I searched 14 crystals of space group C2/m for a transverse speed of sound of 2.264 km/s, with a tolerance of 0.070 km/s, calculating one candidate at a time with MACE-MPA-0 in MACE. From earlier calculations I already had the mean nearest-neighbour distance of each candidate:

```
candidate  mean nearest-neighbour distance (Å)
CoCu5                                   2.5419
Ta2Nb3C5                                2.2339
Fe3Ni8Ru                                2.5042
Fe7Co                                   2.4791
CrW3Mo2N6                               2.1323
Ge3Sn2Te5                               3.0411
NbWGe4                                  2.7484
Y6TaNbO14                               2.1124
FePd3                                   2.6874
Co3Pt2                                  2.5701
InNi2                                   2.4976
Zr3Nb2O10                               2.1877
NaLiY2Se4                               2.8937
TaWSiC                                  2.2402
```

For crystals of space group C2/m, earlier results show that those with a larger mean nearest-neighbour distance mostly have a lower transverse speed of sound, so I used that to guide the choice.

I started with FePd3, which gives 2.413 km/s. Since the value is too high, the next choice is NbWGe4, whose mean nearest-neighbour distance is larger at 2.7484 Å. The result is 3.314 km/s. That result for NbWGe4 goes against the trend, so the mean nearest-neighbour distance alone doesn't decide it. I continued from this point. With the value too high, the next candidate is Ge3Sn2Te5, with a larger mean nearest-neighbour distance (3.0411 Å). It yields 2.025 km/s. A straight line through the last two results puts the target at a mean nearest-neighbour distance of about 2.9868 Å. Of the candidates left, NaLiY2Se4 comes nearest with 2.8937 Å, and it gives 2.272 km/s. This is the one, and the search ends here.